Among 10 crystals of three elements, one with a Fermi velocity of 3.466 ×10⁵ m/s is sought. The tolerance is 0.200 ×10⁵ m/s. Candidates are calculated one after the other with revPBE in GPAW. Relaxation of the structures was done first, with PBE.

Each candidate's mean atomic mass is given in the following table.

<table>
<tr><th>candidate</th><th>structure</th><th>mean atomic mass (u)</th></tr>
<tr><td>MnAlPt2</td><td>Heusler</td><td>118</td></tr>
<tr><td>FeRh2Sb</td><td>I4/mmm</td><td>96</td></tr>
<tr><td>MnCo2Pd</td><td>P4mm</td><td>70</td></tr>
<tr><td>CuAuSn2</td><td>P-3m1</td><td>124</td></tr>
<tr><td>FeCoB2</td><td>Amm2</td><td>34</td></tr>
<tr><td>Cr2AsP</td><td>P-6m2</td><td>52</td></tr>
<tr><td>InAuSb2</td><td>R3m</td><td>139</td></tr>
<tr><td>MnCoPd2</td><td>Pmmm</td><td>82</td></tr>
<tr><td>YCoC2</td><td>Amm2</td><td>43</td></tr>
<tr><td>TiTaC2</td><td>R3m</td><td>63</td></tr>
</table>

The candidates are crystals of three elements. For such crystals of three elements, earlier results link a higher mean atomic mass with a higher Fermi velocity in most cases. The choice relies on this link. The opening candidate is MnAlPt2, with a result of 6.676 ×10⁵ m/s. The result is above the target. So a crystal with a lower mean atomic mass comes next: MnCo2Pd, at 70 u. It yields 3.136 ×10⁵ m/s. Drawn straight through the last two results, the line meets the target near 74 u in mean atomic mass. MnCoPd2 comes nearest of the rest, at 82 u. The value is 3.134 ×10⁵ m/s. The value for MnCoPd2 lies further off than before. Other things besides the mean atomic mass matter. The search proceeds. As the value falls short of the target, the next candidate should have a higher mean atomic mass. This is FeRh2Sb, at 96 u, which gives 3.422 ×10⁵ m/s. The match is found. The search ends here, after four runs.